The strain along [111] under uniaxial stress is to be found at which TiN (rock salt) has a volume per atom of 9.54 Å³, within 0.01 Å³. Calculations are done with rev-vdW-DF2 in CP2K. No settings other than -0.75, 0, +0.75 and +1.5 % are available for runs.

A first run at 0 % gives 9.51 Å³.

So far the result is too low. It is known that stretching a crystal usually gives it more volume. The next setting was therefore +1.5 %, which gave 9.58 Å³.

A linear estimate from the last two runs puts the target near +0.64 %. The closest setting available is +0.75 %, which gives 9.54 Å³.

With this, the target of 9.54 Å³ is matched within the tolerance. The search ends here.

The table below lists the runs described above, in the sequence in which they were performed.

| strain (%) | volume per atom (Å³) |
|---|---|
| 0 | 9.51 |
| 1.5 | 9.58 |
| 0.75 | 9.54 |